This problem asks for the biaxial strain in the (0001) plane that brings the density of ZnCoO2 (P3m1) to 5.748 g/cm³, within 0.010 g/cm³. Each run is a PBEsol calculation in VASP. Calculations can be carried out only at the following settings: -2.4, -1.2, 0, +1.2 and +2.4 %.

The initial calculation at 0 % yields 5.646 g/cm³. With the value too low, the choice of the next setting follows from physics: stretching a crystal usually lowers its density. The run at -2.4 % gives 5.786 g/cm³. The straight line through the two most recent results meets the target at roughly -1.7 %. At -1.2 %, the nearest setting available, the result is 5.714 g/cm³. The search ends without a setting that reaches 5.748 g/cm³ within the tolerance. Between the neighbouring settings -2.4 % and -1.2 % the target is crossed, but neither result is close enough. Of the two, -1.2 % comes closest with 5.714 g/cm³. Interpolating linearly gives about -1.8 %.